Finding the biaxial strain in the (001) plane that gives SrNb2C2 (P2/m) the density I want

The question is at which biaxial strain in the (001) plane the density of SrNb2C2 (P2/m) reaches 5.869 g/cm³, within 0.010 g/cm³, and PBEsol calculations in VASP 6.6.1 are used to find it. The choice is restricted to -3, -2, -1 and 0 %, since those are the only settings at which runs can be made.

Starting at −3 %, the calculation yields 6.014 g/cm³.

At this point the result is too high. We know that stretching a crystal usually lowers its density, so the search moves to −2 %, and that run gives 5.943 g/cm³.

Drawing a straight line through the two most recent points puts the target near −1.0 %, so the next run is at −1 %, the closest setting available, and it yields 5.873 g/cm³.

That falls within the tolerance, so no further runs are needed.